Finding the biaxial strain in the (110) plane that gives AlAs (zinc blende) a chosen density

My aim was to find the biaxial strain in the (110) plane for which the density of AlAs (zinc blende) comes to 3.85 g/cm³ with an accuracy of 0.01 g/cm³. I did this with PET-OMAD-S in UPET 0.3.1. I could only run the calculations at -4.5, -3, -1.5 and 0 %.

I started at 0 % and got 3.69 g/cm³. Because stretching a crystal usually lowers its density, and my value was too low, I tried -1.5 % next and obtained 3.77 g/cm³. From a linear estimate based on the last two runs, the target should be at about -3.0 %. I ran the closest available setting, -3 %, and got 3.84 g/cm³. Since this lies within the tolerance, I took it as the final result and stopped.